Finding a target Young's modulus among crystals that contain hafnium

Target: a Young's modulus of 345.8 GPa, tolerance 10.0 GPa, among 15 crystals that contain hafnium. The calculations use PET-OMAD-S in UPET and treat one candidate at a time.

Earlier calculations supply the mean nearest-neighbour distances listed here for all candidates.

| candidate | mean nearest-neighbour distance (Å) |
|---|---|
| HfSnTe4 (I-4) | 2.7383 |
| Hf2Cu (I4/mmm) | 2.8093 |
| HfMoN2 (C2/m) | 2.1818 |
| Hf3NbAlSi3 (Pm) | 2.5597 |
| HfWO4 (P2_1) | 2.0347 |
| SrHf2W2S6 (P4/mmm) | 2.5036 |
| Hf2Ni2GeSn (P-4m2) | 2.5546 |
| HfTi2V3N6 (C2/m) | 2.0475 |
| Hf2Ta3V3C8 (Pm) | 2.1206 |
| HfTiS4 (Pc) | 2.4379 |
| HfTaVN3 (P3m1) | 2.1357 |
| HfFeSi (Pnma) | 2.4390 |
| HfW3Si4 (Pmm2) | 2.5230 |
| Zr2Hf2CN3 (Imm2) | 2.2529 |
| HfTa3C4 (P4/mmm) | 2.2197 |

For crystals that contain hafnium, earlier results link a larger mean nearest-neighbour distance to a lower Young's modulus in most cases. The search uses this to pick candidates.

The search begins with Hf2Ta3V3C8, whose Young's modulus is 413.6 GPa. Since the value is too high, we choose Zr2Hf2CN3, whose mean nearest-neighbour distance is larger at 2.2529 Å. Its result is 378.4 GPa. From a straight line through the last two points, the target falls at a mean nearest-neighbour distance of about 2.3754 Å. We take HfTiS4 (2.4379 Å), the nearest one left, and get 97.1 GPa. After three runs, no candidate remains in the expected range. Judging by the results and the rule behind the search, the wanted crystal should have a mean nearest-neighbour distance between 2.2529 Å and 2.4379 Å. No untried crystal lies there. The closest result comes from Zr2Hf2CN3, with 378.4 GPa.